The thickness of a film with (010) faces needed for a target surface energy in NiCuRu (Imm2)

For NiCuRu (Imm2) we search for the thickness of a film with (010) faces that gives a surface energy of 2.05 J/m² within 0.01 J/m². Each run is a MACE-MPA-0 calculation in MACE. Runs are possible only at 3.6, 5.4, 7.2 and 9 Å.

Starting point: 5.4 Å, which gives 1.99 J/m². That is too low, and a single run does not tell us which way to go, so we make a second run at 9 Å. It gives 2.05 J/m². That is within the tolerance, so the search ends here.